### Pd4SiGe3 (P2_1/m): the share of Pd replaced by Ni required for a prescribed lattice parameter a

To determine at which share of Pd replaced by Ni the lattice parameter a of Pd4SiGe3 (P2_1/m) comes to 5.40 Å (within 0.02 Å), we performed a series of PET-OMat-S calculations with UPET 0.3.1. Runs can be carried out only at 0, 25, 62.5, 75 and 100 %, with no intermediate settings.

The first run, at 0 %, gives 5.82 Å. With the first run placed at one end of the range of settings and its result too high, all remaining candidates lie on a single side. Among them, 25 % comes next, and it gives 5.75 Å.

This moves toward the target without reaching it, and the next run, further on at 62.5 %, yields 5.55 Å. From a straight line through the last two points, the target should lie at roughly 91 %. The run at 100 %, the nearest setting available, yields 5.40 Å. This value is within the tolerance, so the search ends after four runs.